One candidate at a time, LDA runs in SIESTA 5.4.2 look for a crystal among 15 crystals of space group I-42m with a density of 4.8 g/cm³, within 0.1 g/cm³.

Below, the mean atomic mass of each candidate, known in advance.

| candidate | mean atomic mass (u) |
|---|---|
| KMg2GaS4 | 35.71 |
| Pd4SeO3 | 69.08 |
| NaAg2BiTe4 | 119.76 |
| CdCu2GeSe4 | 78.50 |
| Ga4As3N | 64.71 |
| Zn2AlAgSe4 | 72.69 |
| Si7Pb | 50.47 |
| Cs2RbTaS8 | 65.73 |
| Zn2AlAgS4 | 49.23 |
| In4SbAsP2 | 89.74 |
| Cu2ZnSnS4 | 54.93 |
| CdCu2SiTe4 | 97.25 |
| Cu3SbTe4 | 102.85 |
| Cu2AgPSe4 | 72.73 |
| Zn2AlAgTe4 | 97.00 |

Among crystals of space group I-42m, those whose mean atomic mass is higher have mostly shown a higher density in earlier results. The search uses this as a guide. Starting with Zn2AlAgS4, the calculated density is 4.2 g/cm³. To go up, the next choice is Ga4As3N, whose mean atomic mass of 64.71 u is higher. It gives 5.7 g/cm³. Linear estimate: a mean atomic mass of about 55.42 u. Nearest remaining candidate Cu2ZnSnS4 (54.93 u), result 4.8 g/cm³. This crystal is the one the search was looking for.